**Which of the crystals that contain strontium meets the volume per atom requirement**

This memo describes a search among 8 crystals that contain strontium for a crystal whose volume per atom is 14.19 Å³, within 0.30 Å³. Each candidate is calculated in turn with optB88-vdW in SIESTA. The following table gives the mean atomic mass of every candidate. These values are known beforehand.

| candidate | structure | mean atomic mass (u) |
|---|---|---|
| SrO | NiAs type | 52 |
| Sr2NbGaO6 | Fm-3m | 43 |
| SrZrAl2O6 | R32 | 33 |
| SrWO4 | I4_1/a | 56 |
| SrZnO2 | P4/mmm | 46 |
| SrZrCo2O6 | P4/mmm | 39 |
| SrO | P4/nmm | 52 |
| SrO2 | I4/mmm | 40 |

Earlier results for crystals that contain strontium show that those with a higher mean atomic mass mostly have a larger volume per atom. This guides the choice of candidates.

The first candidate is SrZrCo2O6, and its volume per atom comes out at 10.36 Å³.

This is too low, so the next candidate has a higher mean atomic mass: SrO (NiAs type), whose mean atomic mass is 52 u. It gives 17.08 Å³.

A linear estimate puts the target at a mean atomic mass of about 46 u. Of the remaining crystals, SrZnO2 comes closest with 46 u, and its calculation gives 14.17 Å³.

With this result, the search for a crystal near 14.19 Å³ is complete.